For W3MoSe4S4 (Pm), the strain along [010] under uniaxial stress is sought at which the transverse strain equals −0.20 % to within 0.03 %. The runs were made in VASP with PBE+D3(BJ). The choice of setting is confined to -1.5, -0.75, +0.75 and +1.5 %, as runs cannot be performed anywhere else.

A first run was made at −0.75 %, giving 0.13 %. The result so far is too high. Given that a crystal that is stretched in one direction usually shrinks across it, the appropriate next setting is +1.5 %, and the value obtained with it is −0.26 %. As the target is enclosed by the runs at −0.75 % and +1.5 %, the setting +0.75 % between them was chosen. It gave −0.13 %. No available setting meets the tolerance. The results for the neighbouring settings +0.75 % and +1.5 % enclose the target of −0.20 %, and the closer of the two is obtained with +1.5 %, at −0.26 %. Linear interpolation between them places the target at about +1.15 %.

A summary of all runs is given below, arranged in the order of their execution.

```
strain (%)  transverse strain (%)
−0.75                        0.13
1.5                         −0.26
0.75                        −0.13
```